**Ba3Ag2 (R-3): setting the volume per atom with the strain along [11-20] under uniaxial stress**

Using PBEsol in VASP, we look for the strain along [11-20] under uniaxial stress that brings the volume per atom of Ba3Ag2 (R-3) to 39.337 Å³, with a tolerance of 0.040 Å³. The available settings are limited to -2, -1, 0, +1 and +2 %.

At -1 %, the first calculation yields 38.736 Å³. Our current value is too low, and stretching a crystal usually gives it more volume. The search therefore moves to 0 %, which gives 38.920 Å³. A linear estimate from the last two runs points to about +2.3 %. The nearest setting we can use is +2 %, and it gives 39.309 Å³. The result is close enough to the target, so we are done after three runs.